# Mo (bcc): solving for the thickness of a film with (111) faces at a wanted mean nearest-neighbour distance

Target: mean nearest-neighbour distance of Mo (bcc) equal to 2.6212 Å within 0.0070 Å, varying thickness of a film with (111) faces. Method spline MEAM, code LAMMPS. The setting can only take the values 4.6, 7.3, 10 and 12.8 Å.

A first run at 7.3 Å yields 2.5836 Å. The value is below target. To find the direction, a second run at 12.8 Å gives 2.6472 Å.

Since 7.3 Å and 12.8 Å bracket the target, I ran 10 Å in between. Result: 2.6250 Å. That is close enough to 2.6212 Å to be within the tolerance, so no further runs are needed.